I looked for a crystal among 14 crystals of space group I4/mmm with an electronic permittivity of 7.460 within 0.200, calculating one candidate at a time with PBE in VASP.

Earlier calculations already give the minimum direct gap of every candidate. They are listed below.

```
candidate   minimum direct gap (eV)
Ba2HfO4                         3.6
CsRb3H2Br2                      3.0
Ca4P2O                          1.5
Zn2SiO4                         2.2
Ba2TiO4                         2.0
Cd3Br4F2                        1.7
Zr2N2O                          1.9
Sr2TiO4                         2.1
CaC2                            2.4
MgC2                            3.5
BaC2                            2.3
Ce2ZrO6                         2.0
SrC2                            2.5
Ca4As2O                         1.4
```

The choice of candidates rests on earlier results for crystals of space group I4/mmm: those with a larger minimum direct gap mostly have a lower electronic permittivity.

For Cd3Br4F2, the first candidate, the result is 3.264.

The value is too low, so a smaller minimum direct gap is needed. Ca4As2O, at 1.4 eV, gives 8.264.

The last two results give a linear estimate of about 1.4 eV for the minimum direct gap. Among the remaining candidates, Ca4P2O is nearest at 1.5 eV. It gives 7.502.

This crystal is the one being sought, so the search ends after three runs.